The goal here is to find the pressure at which HC4NCl (P-1) has a band gap of 1.590 eV, within 0.010 eV. We answer this with r2SCAN+D3(BJ)-ATM, using the unnamed code. The runs can only be made at the following settings: 0, 2, 4 and 6 GPa.

As a starting point, we take 0 GPa. The result is 1.731 eV. The first run used a setting at one end of the range, and its value came out too high. Only settings on one side remain, so the next run uses 2 GPa. It gives 1.644 eV. Following a straight line through the last two points, the target should lie near 3.2 GPa. So the next run is at 4 GPa, the closest setting, and gives 1.591 eV. Since this is close enough to 1.590 eV, the search is complete.

The following table shows each of the runs described above, in chronological order.

```
pressure (GPa)	band gap (eV)
0	1.731
2	1.644
4	1.591
```